Adjusting pressure to reach a target band gap in HgCdTe2 (P-4m2)

The aim is to find the pressure that brings the band gap of HgCdTe2 (P-4m2) to 0.740 eV, to within 0.020 eV. Each run is a calculation with HSE06 in PySCF. Before these calculations, the structures were relaxed with a different method, PBEsol. Calculations are available only at 0, 1, 2, 3 and 4 GPa.

A first run at 0 GPa yields 0.573 eV.

The search began at the end of the range of settings, where the result came out too low. This leaves settings on one side only. With 2 GPa the calculation gives 0.736 eV. Since the value is now within the tolerance, no further runs are needed. The search took two runs in all.